## The mean nearest-neighbour distance of crystals of space group P4_2/mnm and the selection of a candidate

We looked for a crystal with a mean nearest-neighbour distance of 1.99 Å, within 0.03 Å, among 10 crystals of space group P4_2/mnm. Each candidate was calculated in turn with r2SCAN in VASP.

Already known for all candidates was the mean atomic mass, as shown in the following table.

| candidate | mean atomic mass (u) |
|---|---|
| HgBi2O6 | 79 |
| RuO2 | 44 |
| Ta2Al | 130 |
| Ta2ZnO6 | 58 |
| Ta2PtO6 | 73 |
| Tl3Ru | 179 |
| TiS2 | 37 |
| GaN | 42 |
| Fe2TeO6 | 37 |
| ZnSe | 72 |

In choosing among the candidates, use was made of earlier results for crystals of space group P4_2/mnm: those with a higher mean atomic mass had mostly shown a larger mean nearest-neighbour distance. For Ta2Al, the first candidate, the mean nearest-neighbour distance was 2.66 Å. This was too high, so a crystal with a lower mean atomic mass was taken next: Fe2TeO6, whose mean atomic mass was 37 u. It gave 1.94 Å. This was too low, so a crystal with a higher mean atomic mass was taken next: RuO2, whose mean atomic mass was 44 u. It gave 1.94 Å. The value lay below the target. The next candidate therefore had a higher mean atomic mass: Ta2ZnO6, with 58 u, which gave 2.00 Å. The crystal examined last was accordingly the one being looked for.